Locating a wanted ionisation energy among films with (001) faces

One candidate at a time, calculations with PBE in CP2K determine the ionisation energy until one of 12 films with (001) faces gives 5.45 eV within 0.10 eV. Each candidate already has a calculated mean nearest-neighbour distance from earlier work, listed here:

| candidate | crystal structure | film | mean nearest-neighbour distance (Å) |
|---|---|---|---|
| ScN(001) | rock salt | 11.2 Å | 2.206 |
| BaSiN2(001) | Cmce | 11.3 Å | 1.983 |
| ZrTiO4(001) | P2/c | 10.2 Å | 1.933 |
| ScAlO3(001) | Pnma | 5.0 Å | 1.889 |
| PbCO3(001) | Pnma | 12.8 Å | 1.551 |
| PbSe(001) | rock salt | 15.4 Å | 2.990 |
| Cs2CdF4(001) | I4/mmm | 22.3 Å | 2.494 |
| PtSnS(001) | P2_13 | 9.2 Å | 2.436 |
| Ca2MgO3(001) | – | 14 Å, Mg at the surface | 2.272 |
| GeO2(001) | P4_2/mnm | 7.3 Å | 1.863 |
| HfSnO4(001) | P2/c | 7.9 Å | 2.057 |
| ZrSiO4(001) | I4_1/a | 10.6 Å | 1.746 |

Earlier results for films with (001) faces show that those with a larger mean nearest-neighbour distance mostly have a lower ionisation energy. This guides the choice of candidates.

The first candidate is GeO2(001). Its ionisation energy is 7.18 eV. The result exceeds the target. The search moves to a larger mean nearest-neighbour distance and takes PtSnS(001) (2.436 Å), which gives 5.18 eV. By a linear estimate, the target corresponds to a mean nearest-neighbour distance of about 2.359 Å. Of the candidates left, Ca2MgO3(001) with 2.272 Å comes closest and returns 5.43 eV. This crystal meets the target of 5.45 eV, so no further candidate follows.